Mean nearest-neighbour distance of ZrTiPb2O6 (P4mm) as a function of biaxial strain in the (001) plane

Goal: find the biaxial strain in the (001) plane at which the mean nearest-neighbour distance of ZrTiPb2O6 (P4mm) reaches 2.0681 Å, within 0.0008 Å. Calculations with PBE in Quantum ESPRESSO 7.5 are used to answer this. Of all possible settings, only 0, +0.5, +1 and +1.5 % can be used in a run.

At 0 %, the first calculation returns 2.0622 Å.

With the value too low and the fact that stretching a crystal usually moves its atoms apart, +1 % is the next setting to run. It yields 2.0729 Å.

From the last two runs, a linear estimate gives roughly +0.55 %. The closest setting that can be run is +0.5 %, and it yields 2.0684 Å.

Close enough to 2.0681 Å. Done after three runs.

Runs so far, in chronological order:

| strain (%) | mean nearest-neighbour distance (Å) |
|---|---|
| 0 | 2.0622 |
| 1 | 2.0729 |
| 0.5 | 2.0684 |